We look for a crystal with a band gap of 3.03 eV, give or take 0.20 eV, among 12 crystals with the wurtzite structure. Each candidate is calculated in turn with G0W0@LDA in ABINIT. We took the structures as relaxed with PBE and did not relax them again. The mean atomic mass is known beforehand for all candidates and is given in the following table.

```
candidate  mean atomic mass (u)
GaN                        41.9
MgO                        20.2
AlN                        20.5
GaP                        50.3
CuBr                       71.7
BN                         12.4
CuCl                       49.5
MgTe                       76.0
LiCl                       21.2
AlP                        29.0
ZnO                        40.7
SiC                        20.0
```

In crystals with the wurtzite structure, as earlier results show, the band gap mostly decreases as the mean atomic mass becomes higher. This served as our guide in the search.

We start with AlN, which gives 5.69 eV. To bring the value down, we take GaN, which has a higher mean atomic mass (41.9 u). This gives 2.93 eV. Since this crystal meets the target, we stop here.